### A screen of crystals that contain barium for a given volume per atom

We search among 11 crystals that contain barium for one with a volume per atom of 29.691 Å³. A difference of 0.700 Å³ is allowed. Each candidate is calculated in turn with PET-MAD-S 1.6 in UPET.

The mean atomic mass is already known for every candidate. The table lists it.

| candidate | mean atomic mass (u) |
|---|---|
| Ba2LiPtAs2 (P-6m2) | 104.42 |
| BaS2 (Cmmm) | 67.15 |
| BaLiTeF (P4/nmm) | 72.72 |
| BaTaO3 (cubic perovskite) | 73.26 |
| BaSrTi2O6 (Fm-3m) | 41.67 |
| BaSi6N8 (Imm2) | 27.86 |
| Ba2SrPt3Sb3 (R32) | 145.87 |
| BaIF (P4/nmm) | 94.41 |
| BaTiO3 (R3m) | 46.64 |
| Ba4BiSb2AsO12 (I4/mmm) | 63.44 |
| Ba6LiSc (P-6m2) | 109.48 |

Earlier results hold a useful hint for crystals that contain barium. Those with a higher mean atomic mass tend to have a larger volume per atom. So the mean atomic mass guides the search.

We begin with BaSrTi2O6 and obtain 12.351 Å³.

Too low. We need a higher mean atomic mass, so we take BaIF (94.41 u). It gives 29.239 Å³.

It is within the tolerance, so the search ends with this crystal.